This section describes a search for the biaxial strain in the (0001) plane at which the calculated mean nearest-neighbour distance of Bi2Te2S (R-3m) equals 3.0315 Å within 0.0020 Å. All runs used PBE+D3(BJ) as implemented in VASP. Runs are available at 0, +1.2, +2.4 and +3.6 % and at no other settings.

Starting at 0 %, we obtain 3.0104 Å.

The current value is too low. As stretching a crystal usually moves its atoms apart, the appropriate next setting is +2.4 %, and this yields 3.0313 Å.

This lies within the tolerance, and the search ends here.